## A target Young's modulus among crystals that contain oxygen

Which of the 16 crystals that contain oxygen has a Young's modulus of 86 GPa, within 8 GPa, is found by calculating candidates in turn with MACE-MPA-0 in MACE 0.3.16.

The following table lists the formation energy of each candidate, known from earlier calculations.

```
candidate      structure  formation energy (eV/atom)
NbIrRu2O8           Imm2                       −1.47
MgZnCdO3            C2/m                       −1.75
TiNbO4            P4/mmm                       −2.70
TiCO4              F-43m                       −2.08
TiSiSn2O8            P-1                       −2.34
BaSrHfSnO6          P4mm                       −2.93
Mg3ZnO4             Cmmm                       −2.49
TaNbGa2O8          I-42d                       −2.48
ZrNbO4              P2_1                       −3.03
Ba3ZnP2O          P4/mmm                       −1.28
SiGeO4             F-43m                       −2.33
NaRu2BiO6         P4/mmm                       −1.16
RbLaSeO             Pmm2                       −2.08
LiAgBi2O6            R32                       −1.02
Ba4Zr2SnPbO12     I4/mmm                       −2.73
Sr3Hf2NbO9        P4/mmm                       −3.32
```

Within crystals that contain oxygen, earlier results show that candidates with a higher formation energy mostly have a lower Young's modulus. The next candidate is chosen accordingly.

1. First candidate: TiSiSn2O8, with 280 GPa.
2. Too high, so a higher formation energy is chosen: LiAgBi2O6, at −1.02 eV/atom. Result: 89 GPa.

This is the crystal that was looked for. The search took two runs.